I looked for a crystal among 12 crystals that contain niobium with a Young's modulus of 444.38 GPa, within 8.00 GPa, calculating the Young's modulus for one candidate at a time with PET-OMAD-S in UPET. Earlier calculations provide the volume per atom for each candidate, as listed in the following table.

| candidate | structure | volume per atom (Å³) |
|---|---|---|
| NbV3Fe4Sb4 | P-43m | 16.0 |
| TaNbP2 | Cm | 15.5 |
| TaNbMo2 | Heusler | 16.3 |
| Ti6Ta5NbAl12 | I4/mmm | 16.1 |
| Nb7V | P2/m | 17.0 |
| ScTa2NbRe2 | Cm | 17.6 |
| Ta3Nb5N8 | Pm | 10.4 |
| NbCu3S4 | I-42m | 18.1 |
| NbWMo2 | F-43m | 15.9 |
| NbWSi2C4 | P3m1 | 11.8 |
| TaNbAl6 | Cmmm | 15.6 |
| Ti2NbAl12Mo | Pmmm | 15.3 |

Among crystals that contain niobium, a larger volume per atom has mostly gone with a lower Young's modulus in earlier results, and I chose candidates accordingly.

The Young's modulus of ScTa2NbRe2, the first candidate, is 172.64 GPa. Since the result falls short of the target, the next candidate has a smaller volume per atom. I took NbWSi2C4 (11.8 Å³) and obtained 107.62 GPa. Against the rule of thumb, NbWSi2C4 moved the result away from the target. The volume per atom evidently does not determine the outcome alone, and the search continued. To raise the result, I turned to Ta3Nb5N8, which has a smaller volume per atom of 10.4 Å³. Its result is 440.95 GPa. This crystal is therefore the one I was looking for.